We sought which of 11 crystals of three elements has a band gap of 1.25 eV, within 0.10 eV, calculating the band gap one candidate at a time with TASK in GPAW. Structural relaxation preceded these calculations and was done with r2SCAN+D3(BJ).

The table below gives the known mean atomic mass for all candidates.

```
candidate	structure	mean atomic mass (u)
Ga2SeS	Cm	63
H2C7S6	P-1	19
WSeS	P-3m1	98
WSeS	P3m1	98
Pt3SnS8	P-3m1	80
Ga2TeSe	P6_3mc	87
SiGeS4	I4_1/a	38
CdH2O2	P-3m1	29
PtSnS4	P2/m	74
Zn2PCl	P3m1	49
CdH6C2	P2_1/c	16
```

In earlier results for crystals of three elements, crystals with a higher mean atomic mass mostly had a smaller band gap, which guides the selection here. The search starts with WSeS (P3m1), which yields a band gap of 0.42 eV. As the result is too low, Pt3SnS8 was taken next because of its lower mean atomic mass, 80 u, and it gives 1.24 eV. This matches the target of 1.25 eV within the tolerance, so this crystal is the one in question.